Question: which biaxial strain in the (100) plane gives NbAlO4 (P2_12_12) a static permittivity of 46.58, within 0.20? It is answered by runs with PBEsol in VASP. Runs can be done only at -1, -0.5, 0, +0.5 and +1 %.

Run one is made at 0 % and gives 47.36. Too high so far. A second run at -1 %, needed to see the direction, gives 45.93.

A straight line through the last two runs reaches the target at about -0.55 %. The nearest available setting is -0.5 %, which gives 46.51. The search therefore ends here, after three runs, with a result close enough to 46.58.